Which of 11 crystals that contain sodium has a Young's modulus of 129.2 GPa, within 5.0 GPa? Candidates are calculated one by one with MACE-MPA-0 in MACE. Earlier calculations supply formation energy for all candidates, listed below.

\begin{tabular}{lrr}
\hline
candidate & structure & formation energy (eV/atom) \\
\hline
NaLaRu2O6 & P4/mmm & -1.7950 \\
NaSrSn2O6 & Cmmm & -1.9004 \\
Na3InO2 & Pmmm & -1.0440 \\
Na4Bi3SbSe8 & R-3m & -0.7222 \\
BaNa2S2 & P-3m1 & -1.4753 \\
NaZr2BiO6 & Fm-3m & -2.4995 \\
Na2MnSnTe4 & Cm & -0.5032 \\
NaCrWS4 & P2/m & -0.6987 \\
CsNaI2 & P-3m1 & -1.4977 \\
NaLaSO & P4/nmm & -2.3591 \\
Na6CuAgO4 & R-3 & -1.1131 \\
\hline
\end{tabular}

Guide for the selection: in earlier results for crystals that contain sodium, formation energies and Young's moduli mostly move in opposite directions.

First candidate: Na3InO2. Young's modulus: 59.1 GPa. The result is below target, so NaSrSn2O6, with a lower formation energy of -1.9004 eV/atom, is next. It gives 148.2 GPa. The last two points, joined by a straight line, reach the target at formation energy ≈ -1.7178 eV/atom. Next NaLaRu2O6 (-1.7950 eV/atom): 130.2 GPa. Target met. This crystal ends the search after three runs.